Pressure as a means of setting the minimum direct gap of TiGeO3 (Amm2)

This page records a search for the pressure that brings the minimum direct gap of TiGeO3 (Amm2) to 2.54 eV (tolerance 0.01 eV), using mBJ as implemented in VASP. All calculations start from structures relaxed with PBE. The available settings are limited to 0, 4, 8 and 16 GPa.

A first calculation at 4 GPa gives a value of 2.59 eV. A second run at 8 GPa is needed to find the direction, since the value so far is too high. It returns 2.62 eV. According to a straight line through the last two values, the target should be met at roughly -2.7 GPa. The run at 0 GPa, the nearest setting available, gives 2.54 eV. This value meets the target within the tolerance, and the search is therefore complete.

All of the runs discussed so far are collected in the table below, in chronological order.

\begin{tabular}{lr}
\hline
pressure (GPa) & minimum direct gap (eV) \\
\hline
4 & 2.59 \\
8 & 2.62 \\
0 & 2.54 \\
\hline
\end{tabular}